Target: a formation energy of −0.5007 eV/atom ± 0.1000 eV/atom. Candidates: 9 crystals that contain niobium. Method: PBEsol, GPAW 26.7.0, one candidate per run.

Earlier calculations give the following values of volume per atom for the candidates.

| candidate | structure | volume per atom (Å³) |
|---|---|---|
| Ti2TaNb2N5 | C2/m | 10.032 |
| NbMo2 | I4/mmm | 15.970 |
| TaNbSe5 | I4mm | 38.873 |
| Ba2NbSbSe6 | P-3m1 | 28.636 |
| NbWSi4 | F222 | 13.929 |
| ScNbO4 | Cmmm | 11.715 |
| TaNbS8 | P422 | 18.246 |
| Sr2NbSbO6 | Amm2 | 14.738 |
| TaNbSi | P3m1 | 17.219 |

Earlier results for crystals that contain niobium show that those with a larger volume per atom mostly have a higher formation energy. This guides the choice of candidates.

Candidate 1: TaNbSi. Result: −0.0494 eV/atom. Above target. Next: NbWSi4, smaller volume per atom (13.929 Å³). Result: −0.4652 eV/atom. This is the crystal that was sought, and the search ends.